For Ni2SbAs (P-6m2), the pressure is varied until the lattice parameter c comes to 4.955 Å within 0.005 Å. Runs use VASP 6.6.1 with SCAN. Runs are possible only at 0, 2, 4 and 8 GPa.

The first run, at 0 GPa, gives 5.053 Å. The value is too high, and pressure usually shortens the lattice parameters. The next setting is therefore 4 GPa, with a result of 4.995 Å. The last two runs give a linear estimate of about 6.8 GPa, so the next run is at 8 GPa, the nearest available setting. It gives 4.956 Å. This meets the target 4.955 Å within the tolerance. The search ends here, after three runs.